A search among crystals of space group R-3m for a given minimum direct gap

We look among 12 crystals of space group R-3m for one with a minimum direct gap of 4.0 eV, within 0.1 eV. The minimum direct gap is calculated for one candidate at a time, with HSE06+D3(BJ) in VASP. We used structures relaxed with r2SCAN+D3(BJ). The known mean atomic masses of the candidates are as follows.

| candidate | mean atomic mass (u) |
|---|---|
| BTe | 69 |
| HfSe2 | 112 |
| SnS2 | 61 |
| ZrSe2 | 83 |
| Sn3TeSe8 | 93 |
| MgTe | 76 |
| ZrO2 | 41 |
| As4S3 | 57 |
| SnSe2 | 92 |
| In2Se3 | 93 |
| BSe | 45 |
| ZrS2 | 52 |

The choice follows a trend from earlier results for crystals of space group R-3m: where the mean atomic mass is higher, the minimum direct gap is mostly smaller. First, SnS2: the minimum direct gap is 2.2 eV. Since this is too low, a crystal with a lower mean atomic mass is taken next: ZrO2, with a mean atomic mass of 41 u, which gives 5.7 eV. A straight line gives about 51 u for the mean atomic mass. Among the remaining crystals, ZrS2 (52 u) is nearest. The result is 2.4 eV. A linear estimate from the last two results points to a mean atomic mass near 47 u. The closest remaining candidate is BSe (45 u). Its result is 4.0 eV. This crystal is the one sought, and the search stops.